## Finding the pressure that gives NaZnHBr2 (Pmmm) a wanted volume per atom

The task: find the pressure at which NaZnHBr2 (Pmmm) has a volume per atom of 15.54 Å³, to within 0.20 Å³. Each run is a PBEsol calculation in VASP. Keep in mind that runs can be done at 0, 5, 10 and 15 GPa and nowhere in between.

At 0 GPa, the first result is 19.41 Å³.

Because pressure lowers the volume per atom, a value that is too high points to 10 GPa. That run gives 16.30 Å³.

Right direction, but not far enough. The next run, at 15 GPa, gives 15.41 Å³.

This meets the target within the tolerance, and the search ends.